Calculations with r2SCAN+D3(BJ), performed in GPAW 26.7.0, are used to determine the pressure at which the density of TiSe5 (Cmcm) equals 5.17 g/cm³ to within 0.01 g/cm³. Within this study, a crystal can be evaluated at 0, 0.5, 1 and 1.5 GPa only.

The initial setting is 0 GPa. This gives 5.09 g/cm³. So far the value is too low. It is known that pressure raises the density. The search therefore moves to 1 GPa, and the result is 5.25 g/cm³. A linear estimate from the last two runs places the target near 0.50 GPa. The closest setting available is 0.5 GPa, which yields 5.17 g/cm³. The target of 5.17 g/cm³ is thereby met within the tolerance, and the search stops here.